Which thickness of a film with (100) faces sets the minimum direct gap of GaAlP2 (P-4m2) to a given value

Calculations with PBE in VASP were used to find the thickness of a film with (100) faces at which the minimum direct gap of GaAlP2 (P-4m2) is 1.38 eV, within 0.03 eV. There are no runs outside 5.8, 9.7, 13.6 and 17.5 Å, so intermediate settings cannot be checked.

The initial calculation at 13.6 Å gives 1.45 eV. Above the target, and one run cannot tell which way to move. At 9.7 Å: 1.38 eV. This meets the target within the tolerance. Total: two runs.